**Finding a crystal with a chosen density among crystals that contain oxygen**

Which of these 8 crystals that contain oxygen has a density of 5.735 g/cm³, within 0.100 g/cm³? We calculate the density with PET-OMat-S+D3(BJ) in UPET 0.3.1, one candidate at a time.

For every candidate we already know the mean atomic mass, as the following table shows.

```
candidate         mean atomic mass (u)
Ca2TiSnO6 (I4/m)                    34
Mg2GeO4 (spinel)                    26
CoRh2O4 (spinel)                    47
MgZnO2 (P-4m2)                      30
MnC2O6 (P2_1/c)                     19
VPO5 (P4/nmm)                       23
K5AuI2O2 (Pbam)                     68
Li2ZrSeO6 (R3)                      28
```

Earlier results for crystals that contain oxygen show that those with a higher mean atomic mass mostly have a higher density. We use this to guide the choice.

1. We start with Mg2GeO4. Its density is 4.326 g/cm³.
2. That is too low, so we turn to a crystal with a higher mean atomic mass: CoRh2O4, with 47 u. It gives 7.023 g/cm³.
3. The linear estimate gives a mean atomic mass of about 37 u. The nearest candidate left is Ca2TiSnO6, whose mean atomic mass is 34 u, and its result is 4.744 g/cm³.

After three runs, the search ends without a match. The results so far, together with the rule that guided the search, place the wanted crystal at a mean atomic mass between 34 u and 47 u, but none of the untried candidates falls in that range. The closest result was that of Ca2TiSnO6, at 4.744 g/cm³.